## The lattice parameter a of crystals with the half-Heusler structure and the search for a prescribed value

It is asked which of 12 crystals with the half-Heusler structure has a lattice parameter a of 6.35 Å, within 0.04 Å. The lattice parameter a is calculated with PBE in Quantum ESPRESSO 7.5 for one candidate at a time. The mean atomic mass of each candidate is already known and is listed in the table below.

```
candidate  mean atomic mass (u)
MnNiSb                    78.46
ZrCoAs                    75.03
ScPtSb                   120.60
TiNiGe                    59.73
KInPd                     86.78
TiNiSn                    75.09
TiNiSi                    44.88
HfZnSb                   121.88
YNiBi                    118.86
ScPdSb                    91.05
HfNiSn                   118.63
ScAuSn                   120.21
```

The choice is guided by a trend seen in earlier results for crystals with the half-Heusler structure: among them, a higher mean atomic mass mostly goes with a larger lattice parameter a. For the first candidate, TiNiSn, the calculation gives 5.95 Å. To raise the result, a crystal with a higher mean atomic mass is required, and ScPdSb, with 91.05 u, is selected. It gives 6.38 Å. With this, the crystal that was sought has been found.